Band gap among crystals that contain oxygen

We look for a band gap of 4.7 eV, within 0.1 eV, among 8 crystals that contain oxygen. Each candidate gets its own LDA calculation in Quantum ESPRESSO. Structure relaxation was done separately, with PBE+D3(BJ). The mean atomic mass is known for every candidate. It is given below:

| candidate | structure | mean atomic mass (u) |
|---|---|---|
| PtO2 | CdI2 type | 75.7 |
| CdO | rock salt | 64.2 |
| MgO | rock salt | 20.2 |
| ZrTiO4 | P-3m1 | 33.8 |
| InAuO2 | P3m1 | 85.9 |
| ZnO | P6_3/mmc | 40.7 |
| PtIrO4 | P-3m1 | 75.2 |
| MgSnO2 | Imma | 43.8 |

Earlier results for crystals that contain oxygen show that a higher mean atomic mass mostly goes with a smaller band gap. This guides the choice among these candidates.

For the first candidate, ZnO, the band gap is 0.7 eV.

Too low. Next comes MgO, whose mean atomic mass is lower at 20.2 u. Its result is 4.7 eV.

This crystal is the one we were looking for. The search ends after two runs.